The task is to find, among 12 films that contain selenium, a crystal with an ionisation energy of 6.67 eV, within 0.08 eV. The ionisation energy is computed for one candidate after another, using HSE06@PBE in GPAW. Before these calculations, all structures had been relaxed with PBEsol. We already know the band gap for every candidate from earlier calculations. They are collected in the following table.

```
candidate        crystal structure                    film  band gap (eV)
Pb2SeS(110)                 P4/mmm                   6.0 Å           1.80
TlBiTeSe(11-20)                R3m                   4.4 Å           1.78
CsInSe3(100)                P2_1/c                   8.0 Å           2.75
SnPbTeSe(11-20)                R3m                   6.6 Å           0.69
LiInSe2(110)                 I-42d                   8.4 Å           2.76
Cd2TeSe(110)                     –  9 Å, Te at the surface           1.95
ZnCd3Se4(010)                   Cm                   8.4 Å           2.49
MgZnSe2(11-20)                P3m1                   6.1 Å           3.46
NaInTeSe(100)                 C2/m                  12.0 Å           2.41
GaAgTeSe(010)                   Cc                  12.9 Å           1.87
LiBiTeSe(100)               Pmn2_1                   4.5 Å           1.80
Ge3TeSeS(010)                   Cm                   7.9 Å           1.25
```

Earlier results for films that contain selenium show a trend. Those with a larger band gap mostly have a higher ionisation energy. We use this to guide the choice.

Step 1: calculate ZnCd3Se4(010). The result is 6.41 eV.

The last result lies below the target. We pick CsInSe3(100), since its band gap of 2.75 eV is larger. Its result is 5.32 eV.

The result for CsInSe3(100) moved away from the target. This goes against the rule of thumb. Clearly the band gap is not all that counts. We continue the search. We are below the target. We therefore move to a larger band gap. The candidate MgZnSe2(11-20) has 3.46 eV and gives 6.61 eV.

This is within the tolerance. So this crystal is the one we were looking for.